Goal: a Debye temperature of 277.2 K, within 10.0 K, among 12 crystals that contain tin. Method: PET-OMat-S in UPET, applied to one candidate after another. The mean atomic mass is available for all candidates:

| candidate | structure | mean atomic mass (u) |
|---|---|---|
| SiSn2O4 | spinel | 47.1 |
| CoSnO3 | R3c | 45.1 |
| SnPbTe2 | P4/mmm | 145.3 |
| Au5Pd3Sn8 | P-3m1 | 140.9 |
| Si9Ge2Sn | Cm | 43.1 |
| Cd4SnSe5 | R-3m | 96.3 |
| Si3Ge2SnC2 | P3m1 | 46.5 |
| MnSnS2 | C2/m | 59.4 |
| Si3Sn2C | P3m1 | 55.6 |
| CdNiSn2 | P-3m1 | 102.1 |
| AlFe2Sn | Heusler | 64.3 |
| Ba4SnPb3S8 | P1 | 96.6 |

The trend holds within crystals that contain tin. Earlier results link a higher mean atomic mass to a lower Debye temperature in most cases. So the mean atomic mass guides the choice.

1. The first candidate is Au5Pd3Sn8. Its Debye temperature comes out as 148.9 K.
2. The result is too low. Ba4SnPb3S8 has a lower mean atomic mass, namely 96.6 u. It comes out at 177.1 K.
3. We are below the target. We pick a crystal with a lower mean atomic mass. That is AlFe2Sn, with 64.3 u, and it gives 434.9 K.
4. Linear estimate from the last two results: mean atomic mass about 84.1 u. Closest remaining candidate Cd4SnSe5 (96.3 u) gives 223.2 K.

The search ends here without a match. From the results so far and the rule that guided the search, the wanted crystal should have a mean atomic mass between 64.3 u and 96.3 u. None of the untried candidates has a mean atomic mass in that range. The closest result was that of Cd4SnSe5, at 223.2 K.